# Biaxial strain in the (001) plane as a means of setting the Poisson's ratio of Si (diamond)

The aim is to find the biaxial strain in the (001) plane that brings the Poisson's ratio of Si (diamond) to 0.218 with a tolerance of 0.002. Calculations are carried out at the PBEsol level in Quantum ESPRESSO. Runs are available exclusively at -1.2, 0, +1.2 and +2.4 %, and no intermediate settings were examined.

An initial run at +2.4 % yields 0.211. The starting setting lay at the end of the available range and produced a value that was too low. Only settings on one side are thus admissible, and +1.2 %, tested next, gives 0.219. The target is reproduced within the tolerance, and the search terminates at this point.